Tuning the volume per atom of Zn3TlAs2P (P-6m2) by biaxial strain in the (0001) plane

Calculations with optB88-vdW in CP2K 2026.2 are used to find the biaxial strain in the (0001) plane at which Zn3TlAs2P (P-6m2) attains a volume per atom of 22.78 Å³, to within 0.03 Å³. Calculations are available only at the settings -1, -0.5, 0, +0.5 and +1 %.

At 0 %, the initial run gives 22.93 Å³. Physical reasoning fixes the next step. The present value is too high, and stretching a crystal usually gives it more volume, so the search continues with −0.5 %, giving 22.77 Å³.

The target of 22.78 Å³ is thereby met within the tolerance, and the search ends after two runs. Between the calculated points, the exact target of 22.78 Å³ corresponds to roughly −0.469 %.